### The minimum direct gap of BaSrTi2O6 (P4mm) and the strain along [100] under uniaxial stress needed to hit the target

To see where the minimum direct gap of BaSrTi2O6 (P4mm) comes to 2.357 eV within 0.007 eV, I varied the strain along [100] under uniaxial stress and calculated each case with PBE in the unnamed code. Any run I do has to be at one of -1.2, 0, +1.2 and +2.4 %, as no other settings are possible.

I began with 0 %, which gave 2.418 eV. Since the value was too high and one run says nothing about the direction, I checked +1.2 % too and found 2.361 eV. Close enough to the target, so I stopped here.